We look for a crystal among 13 films that contain nitrogen whose band gap is 1.33 eV, to within 0.06 eV. Candidates are calculated one by one with PW91 in SIESTA. Earlier calculations provide the mean nearest-neighbour distance for all candidates. They are collected here.

```
candidate            crystal structure                    film  mean nearest-neighbour distance (Å)
GaN(001)                             –  8 Å, Ga at the surface                               2.1117
GaInN2(11-20)                        –  8 Å, In at the surface                               1.9857
In2BiN(110)                          –  10 Å, N at the surface                               2.3291
Li2HfN2(10-11)                   P-3m1                  10.0 Å                               2.0025
Zr2CN(11-20)                      R-3m                   9.8 Å                               2.2346
Ga5In3Bi2N10(11-20)                  –  8 Å, Bi at the surface                               1.9991
Al2PN(11-20)                       R3m                   6.9 Å                               1.9938
Sc2Ga5In3N10(11-20)                  –  8 Å, Sc at the surface                               1.9806
LaVN2F2(110)                      Imma                  10.7 Å                               1.8929
In2PN(11-20)                      P3m1                   5.8 Å                               2.2583
Ti2CN(110)                      P4/mmm                   6.4 Å                               2.0996
Li2SnN2(10-11)                   P-3m1                   7.6 Å                               2.1457
LaCuNCl(11-20)                     R3m                   8.0 Å                               2.0220
```

Earlier results for films that contain nitrogen show that those with a larger mean nearest-neighbour distance mostly have a smaller band gap. This guides the choice of the next candidate.

The search begins with LaVN2F2(110), and the result is 1.41 eV. The value is too high, which points to a larger mean nearest-neighbour distance. The next choice, Sc2Ga5In3N10(11-20) at 1.9806 Å, yields 1.38 eV. Sc2Ga5In3N10(11-20) gives 1.38 eV and meets the target. In total we needed two runs.